We look among 17 point defects in crystals that contain tungsten for one whose defect formation energy is 4.15 eV, to within 0.30 eV. Each candidate is calculated separately with r2SCAN+rVV10 in the unnamed code.

Here is the maximum shift of a host atom of each candidate, known from earlier calculations:

<table>
<tr><th>candidate</th><th>crystal structure</th><th>defect</th><th>max. shift of a host atom (Å)</th></tr>
<tr><td>ZrHfTi2W8</td><td>P3m1</td><td>W-on-Ti antisite (next to 3 Ti, 12 W and 1 Zr), cell of 36 atoms</td><td>0.011</td></tr>
<tr><td>WMo3Te7Se</td><td>P3m1</td><td>W-on-Mo antisite (site 3 of 3), cell of 36 atoms</td><td>0.010</td></tr>
<tr><td>WMo7N8</td><td>Pmm2</td><td>Mo vacancy (site 5 of 5), cell of 31 atoms</td><td>0.099</td></tr>
<tr><td>W4Te7Se</td><td>Cm</td><td>Se-on-Te antisite (site 3 of 7), cell of 24 atoms</td><td>0.057</td></tr>
<tr><td>WMoTe2Se2</td><td>P3m1</td><td>Te-on-Se antisite (site 1 of 4), cell of 48 atoms</td><td>0.068</td></tr>
<tr><td>W3Mo2N5</td><td>Cm</td><td>B interstitial, cell of 31 atoms</td><td>0.793</td></tr>
<tr><td>WMoTe3S</td><td>P3m1</td><td>Mo vacancy, cell of 23 atoms</td><td>0.174</td></tr>
<tr><td>WMoC</td><td>P2_12_12</td><td>W vacancy, cell of 23 atoms</td><td>0.131</td></tr>
<tr><td>NbW2MoS8</td><td>P-6m2</td><td>S-on-W antisite, cell of 36 atoms</td><td>0.184</td></tr>
<tr><td>W2Mo2TeSe7</td><td>Cm</td><td>Mo-on-Se antisite (site 1 of 7), cell of 24 atoms</td><td>0.180</td></tr>
<tr><td>W2Se3S</td><td>P3m1</td><td>S vacancy, cell of 23 atoms</td><td>0.049</td></tr>
<tr><td>WMoTe2S2</td><td>P-6m2</td><td>W vacancy, −1.6% biaxial strain in the (0001) plane, cell of 23 atoms</td><td>0.296</td></tr>
<tr><td>WMoSe2S2</td><td>P3m1</td><td>Mo vacancy (next to 6 Se), cell of 35 atoms</td><td>0.040</td></tr>
<tr><td>WMo3Te6Se2</td><td>P3m1</td><td>Se-on-Te antisite (site 5 of 6), cell of 36 atoms</td><td>0.074</td></tr>
<tr><td>W4Se7S</td><td>Pm</td><td>Se vacancy (site 5 of 7), cell of 23 atoms</td><td>0.081</td></tr>
<tr><td>WMo2Te4Se2</td><td>P-6m2</td><td>Mo-on-W antisite, cell of 36 atoms</td><td>0.009</td></tr>
<tr><td>WO3</td><td>P4/nmm</td><td>W vacancy, cell of 31 atoms</td><td>0.830</td></tr>
</table>

Among point defects in crystals that contain tungsten, a larger maximum shift of a host atom has mostly gone with a higher defect formation energy in earlier results, so the search uses that.

Starting with the Se-on-Te antisite in W4Te7Se, we get a defect formation energy of -0.62 eV. The value falls short. A larger maximum shift of a host atom should help, so the S-on-W antisite in NbW2MoS8, at 0.184 Å. It gives 6.41 eV. Linear estimate from the last two results: a maximum shift of a host atom of about 0.143 Å. The closest remaining candidate is the W vacancy in WMoC (0.131 Å). Result: 2.29 eV. On a straight line through the last two points, the target needs a maximum shift of a host atom of roughly 0.155 Å. Nearest among those left: the Mo vacancy in WMoTe3S, at 0.174 Å. It gives 3.95 eV. That fits, so the search stops with this crystal after four runs.